So here's the problem: for In8WSe6S (P3m1), what pressure gives a mean nearest-neighbour distance of 2.604 Å, to within 0.001 Å? We'll work it out with r2SCAN+rVV10 calculations in the unnamed code. We can only run the calculation at a fixed set of settings, namely 0, 0.5, 1 and 1.5 GPa.

At 1 GPa, the first calculation comes out at 2.610 Å.

The current value is too high. It is known that pressure usually brings the atoms closer together. Following that, the next setting is 1.5 GPa, with a result of 2.604 Å.

That is within the tolerance, so the search ends here, after two runs.